Solution: a crystal among crystals of two elements with a set maximum zone-centre phonon frequency without LO shift

Which of 15 crystals of two elements has a maximum zone-centre phonon frequency without LO shift of 479 cm⁻¹, within 10 cm⁻¹? The maximum zone-centre phonon frequency without LO shift is calculated with MACE-MPA-0 in MACE, one candidate at a time. Each candidate's mean atomic mass is already available, as the table shows.

```
candidate,structure,mean atomic mass (u)
BaS,rock salt,85
TiO2,Pbcn,27
NbMo3,Pm-3n,95
PdSb,NiAs type,114
ErP2,P6/mmm,76
V13Cu3,P4/mmm,53
GaAs,zinc blende,72
FePd3,Fm-3m,94
NiMo3,Pm-3n,87
CaS2,Immm,35
TlSb2,P6/mmm,149
CaGa6,Pm-3m,65
Ta2Ga,P6_3/mmc,144
Ni5Si3,Cmmm,47
Nb2P3,P-6m2,56
```

Among crystals of two elements, a higher mean atomic mass mostly goes with a lower maximum zone-centre phonon frequency without LO shift, according to earlier results. We use this to choose the next candidate.

For the first candidate, TiO2, the calculation gives 792 cm⁻¹. The value exceeds the target, which points to a crystal with a higher mean atomic mass. NiMo3 has 87 u, and its calculation gives 207 cm⁻¹. The linear estimate from the last two results is a mean atomic mass of about 59 u. Of the crystals left, Nb2P3, at 56 u, is nearest, and it gives 478 cm⁻¹. Since this result lies within the tolerance, this crystal is the one sought.